The density of WMo5 (P4/mmm) is to be brought to 12.05 g/cm³, within 0.01 g/cm³, by adjusting the strain along [001] under uniaxial stress. Each setting is calculated with PBEsol using Quantum ESPRESSO 7.5. Calculations are available only at the following settings: -2.4, -1.6, -0.8 and 0 %.

The first setting tried is 0 %, and the value there is 11.96 g/cm³.

As the result to date is too low, and because stretching a crystal usually lowers its density, the search moves to −1.6 %. This gives 12.05 g/cm³.

The result agrees with the target of 12.05 g/cm³ within the tolerance, so the search stops here.